This section searches 11 crystals that contain molybdenum for a crystal with a Fermi velocity of 6.2 ×10⁵ m/s, to within 0.2 ×10⁵ m/s. Each candidate in turn is calculated in GPAW 26.7.0 with RPBE. Each candidate's mean atomic mass is known beforehand and appears in the table below.

```
candidate,structure,mean atomic mass (u)
IrMo,CsCl type,144.1
MoGe2,I4/mmm,80.4
TiAlCoMo,F-43m,57.4
WMo,R-3m,139.9
TiCoNiMo,F-43m,65.4
NiPtMo,Imm2,116.6
NbMo,R-3m,94.4
AgMo,CsCl type,101.9
IrMo,R-3m,144.1
WMo,Cmmm,139.9
IrMo,WC type,144.1
```

In the search that follows, one guide is the trend seen earlier for crystals that contain molybdenum: where the mean atomic mass is higher, the Fermi velocity is mostly higher as well. We begin with TiAlCoMo, which gives 2.5 ×10⁵ m/s. The result lies below the target. The next candidate therefore has a higher mean atomic mass, namely WMo (R-3m) at 139.9 u, and gives 6.3 ×10⁵ m/s. That matches the target of 6.2 ×10⁵ m/s within the tolerance, so this is the crystal that was looked for.